**Selecting a crystal by band gap among crystals that contain aluminium**

Task: among 12 crystals that contain aluminium, find one with a band gap of 0.860 eV (tolerance 0.100 eV). Method: BLYP, in Quantum ESPRESSO, one candidate per run. Structural relaxation was done separately, with PBEsol.

Known in advance, the mean atomic mass of every candidate:

```
candidate           mean atomic mass (u)
Sc3Al2InN6 (P3m1)                   32.3
GaAlAs2 (P3m1)                      61.6
ScAlN2 (R-3m)                       25.0
AlAg (P-3m1)                        67.4
Al2GaIn2P5 (Cm)                     50.8
AlIn3O6 (R3)                        46.7
ScAlGa2O6 (P1)                      30.7
TiTa3Al2C2 (P3m1)                   83.6
Sc2Al3InN6 (P31m)                   30.8
Al2Ga3P5 (Cm)                       41.8
ScAlO3 (R3c)                        24.0
Sc2AlGa4InO12 (P1)                  35.1
```

In earlier results for crystals that contain aluminium, the band gap is mostly smaller where the mean atomic mass is higher. This is used to select among the candidates.

For Al2Ga3P5, the first candidate, the band gap is 1.697 eV. Above the target, so the choice moves to a higher mean atomic mass. AlIn3O6 (46.7 u) gives 1.895 eV. Result for AlIn3O6: further from the target, against expectation from mean atomic mass. The search continues nonetheless. Since the last result is too high, the next candidate has a higher mean atomic mass: GaAlAs2, at 61.6 u, giving 0.805 eV. The result matches the target 0.860 eV, so this is the crystal looked for. The search stops after three runs.